**A search of crystals that contain nitrogen for a given density**

Out of 11 crystals that contain nitrogen, I looked for one with a density of 11.5 g/cm³, within 0.3 g/cm³. Each candidate was calculated in turn using optB88-vdW in VASP.

The following table lists the known mean atomic mass of each candidate.

```
candidate          mean atomic mass (u)
NbCrN2 (P-6m2)                       43
Al2B2SbN3 (P-6m2)                    30
InN (wurtzite)                       64
Al2B2PN3 (P-6m2)                     19
Hf2CN (R-3m)                         96
ZrTi3N4 (P-6m2)                      36
AlAsPN (Pmm2)                        37
TaNbN2 (P4/mmm)                      75
AlBAsN (Amm2)                        32
AgS2N (Imm2)                         46
YScAlN3 (P3m1)                       34
```

The choice of candidates was guided by earlier results for crystals that contain nitrogen, in which a higher mean atomic mass is mostly accompanied by a higher density.

The calculation for Hf2CN, the first candidate, gives 13.1 g/cm³. The value is above the target, so the next candidate has a lower mean atomic mass. This is TaNbN2 (75 u), which gives 11.4 g/cm³. This is within the tolerance, so this crystal is the one that was being looked for.